Among 8 crystals that contain molybdenum, is there one whose density of states near the Fermi level comes to 0.45 states/eV per atom, within 0.01 states/eV per atom? The density of states near the Fermi level of each candidate is worked out in turn, using PBEsol in VASP. The crystal structures had already been relaxed with PBE+D3(BJ) before these calculations were made. The mean atomic mass of each candidate is already known, and is listed below.

\begin{tabular}{lr}
\hline
candidate & mean atomic mass (u) \\
\hline
ReMoS4 (P-6m2) & 68 \\
MoN (I4/mmm) & 55 \\
VMoSe2S2 (P-6m2) & 61 \\
TiMoS4 (Pm) & 45 \\
ReMoTe2S2 (P-6m2) & 100 \\
MoSnSe2S2 (Pm) & 73 \\
ReMoTe2S2 (P3m1) & 100 \\
PtMoS4 (P-6m2) & 70 \\
\hline
\end{tabular}

Looking at earlier results for crystals that contain molybdenum, a higher mean atomic mass generally comes with a lower density of states near the Fermi level. This trend, limited to crystals that contain molybdenum, shapes the search.

We start with TiMoS4, which gives 0.58 states/eV per atom. Too high, so we turn to a higher mean atomic mass, choosing MoSnSe2S2 (73 u), which gives 0.37 states/eV per atom. Joining the last two results with a straight line gives a mean atomic mass of about 62 u for the target, and among the remaining crystals VMoSe2S2 (61 u) lies nearest. Its result is 0.45 states/eV per atom. At 0.45 states/eV per atom, VMoSe2S2 is close enough to 0.45 states/eV per atom, so the search ends after three runs.